**Finding the share of In replaced by Al that gives InP (zinc blende) a target shear modulus**

At which share of In replaced by Al does InP (zinc blende) attain a shear modulus of 25.3 GPa, within 0.5 GPa? GFN1-xTB calculations in tblite 0.8.0 address this. Within this study, simulations are restricted to 0, 50, 75 and 100 %.

At 75 %, the initial calculation yields 30.6 GPa. The value exceeds the target. Since a single run gives no direction, we try 50 % next, obtaining 28.5 GPa. Next comes 0 %, the setting closest to the linear estimate of about 12 %. It gives 25.3 GPa. Since this matches the target of 25.3 GPa within the tolerance, no further runs are needed.

Below, the runs appear in the order in which they were made.

```
share replaced (%)  shear modulus (GPa)
75                                 30.6
50                                 28.5
0                                  25.3
```